The question addressed is at which strain along [100] under uniaxial stress the volume per atom of Rb4Si2GeCS2 (Cm) comes to 29.497 Å³, within 0.020 Å³. It is answered with PBE calculations in VASP. No settings other than 0, +0.8, +1.6 and +2.4 % can be used for runs.

At 0 %, a value of 29.045 Å³ is obtained in the first run.

The value obtained so far is too low. Since stretching a crystal usually gives it more volume, +0.8 % was run next, and 29.190 Å³ was obtained.

The last two runs, joined by a straight line, point to about +2.49 %. The nearest setting that can be used is +2.4 %, where 29.487 Å³ is found.

The tolerance is met, and the search is concluded after three runs.